### Finding the biaxial strain in the (0001) plane that gives Y2Se2S (P-6m2) a chosen electronic permittivity

Aim: find the biaxial strain in the (0001) plane at which Y2Se2S (P-6m2) has an electronic permittivity of 6.36, within 0.01. Method: PBEsol, run in VASP 6.6.1. No setting other than -1, 0, +1 and +2 % can be run.

At 0 %, the first calculation gives 6.45.
Too high. The direction is not yet known, so a second run is made at -1 %. It gives 6.50.
On a linear estimate the target lies at about +1.8 %. The nearest setting that can be used is +2 %. It gives 6.36.
This lies close enough to the target of 6.36, and the search stops after three runs.